For Be4Se3S (P-43m), the biaxial strain in the (111) plane is varied until the minimum direct gap comes within 0.01 eV of 2.51 eV, with each setting calculated in VASP 6.6.1 at the PBE level. Only the settings -3, -2, -1 and 0 % are available for runs.

Starting at 0 %, the first result is 2.60 eV.

Because the first run was placed at the end of the available range and its value was too high, the search is restricted to the settings on one side. The next run uses -2 %, and 2.43 eV is obtained.

A straight line through the last two runs reaches the target at about -1.1 %. The nearest available setting, -1 %, is used next and gives 2.52 eV.

This result is accepted as within the tolerance, and the search is concluded.